Maximum zone-centre phonon frequency without LO shift among crystals that contain lithium

Which of 9 crystals that contain lithium has a maximum zone-centre phonon frequency without LO shift of 307.78 cm⁻¹, within 6.00 cm⁻¹? The maximum zone-centre phonon frequency without LO shift is calculated with optB88-vdW in VASP 6.6.1, one candidate at a time.

The table lists the mean nearest-neighbour distance of each candidate from earlier calculations.

| candidate | structure | mean nearest-neighbour distance (Å) |
|---|---|---|
| LiI | wurtzite | 2.7634 |
| Li3As | Fm-3m | 2.6507 |
| Li3Sb | Fm-3m | 2.8336 |
| LiRh2As | Heusler | 2.5748 |
| Li2O | antifluorite | 2.0005 |
| Li3Bi | Fm-3m | 2.8971 |
| Li2TiAl | Heusler | 2.6759 |
| LiSnBi | half-Heusler | 3.1567 |
| LiCl | wurtzite | 2.3668 |

The choice is guided by earlier results. For crystals that contain lithium, a larger mean nearest-neighbour distance mostly means a lower maximum zone-centre phonon frequency without LO shift.

1. We start with Li2TiAl, which gives 456.58 cm⁻¹.
2. Since the result is too high, the next choice is LiSnBi, with a larger mean nearest-neighbour distance of 3.1567 Å. The calculation gives 165.48 cm⁻¹.
3. A straight line through the last two results puts the target at a mean nearest-neighbour distance of about 2.9217 Å. Of the remaining candidates, Li3Bi comes nearest, at 2.8971 Å. It gives 311.84 cm⁻¹.

This crystal meets the target. No further candidates are needed.